The aim is to find the share of Te replaced by I at which LuTe (NiAs type) has a distance to the site's neighbours of 3.036 Å, to within 0.006 Å. Runs are made with PBEsol in VASP. Possible runs are restricted to the settings 0, 5.56, 12.5 and 25 %.

The first run, at 25 %, gives 3.109 Å. Next run: 5.56 %, which gives 3.023 Å. It was chosen because the first run used a setting at one end of the range and gave too high a value, so all remaining candidates lie on one side.

The target lies between the results at 5.56 % and 25 %, so the next run is at 12.5 %, between them. It gives 3.037 Å. The result falls within the tolerance. No further runs are needed. Between the runs, an interpolation puts the exact value of 3.036 Å at about 12.00 %.

For reference, here are the runs described above, listed in the order they were done.

```json
[
  {"share replaced (%)": 25, "mean distance to neighbours (Å)": 3.109},
  {"share replaced (%)": 5.56, "mean distance to neighbours (Å)": 3.023},
  {"share replaced (%)": 12.5, "mean distance to neighbours (Å)": 3.037}
]
```